Here we search for the strain along [100] under uniaxial stress that brings the maximum zone-centre phonon frequency without LO shift of TiSn3O8 (Immm) to 889 cm⁻¹ within 1 cm⁻¹, using rigid-ion Morse in LAMMPS. Keep in mind that runs are possible only at -4.5, -3, -1.5 and 0 %.

The starting run at 0 % comes out at 879 cm⁻¹. The first run used a setting at one end of the range, and its value came out too low. That leaves only settings on one side, so the next run uses -3 %, which gives 885 cm⁻¹.

Drawing a straight line through the last two points, we expect the target at about -5.0 %. At -4.5 %, the nearest setting we can use, the result is 890 cm⁻¹. Since this lies within the tolerance, we stop here.